Volume per atom of CuPd2Sn (Pmmm) as a function of share of Pd replaced by Ni

At which share of Pd replaced by Ni does the volume per atom of CuPd2Sn (Pmmm) come to 12.820 Å³, within 0.100 Å³? Calculations with r2SCAN+rVV10, performed in the unnamed code, are used to answer this. Calculations are available only at the following settings: 0, 25, 62.5, 87.5 and 100 %.

The search begins at 0 %, which gives 15.191 Å³. The opening run was placed at the end of the range and returned a value above the target. This leaves candidate settings on one side only. The run at 25 % follows and yields 14.613 Å³. Moving in the same direction, a run is made at 62.5 %, since the previous step fell short. It gives 13.747 Å³. The last step went in the right direction but not far enough. The next run, at 87.5 %, gives 13.131 Å³. As the last step was in the right direction but too small, the setting is advanced to 100 %. The result is 12.823 Å³. This meets the tolerance, and the search is complete after five runs.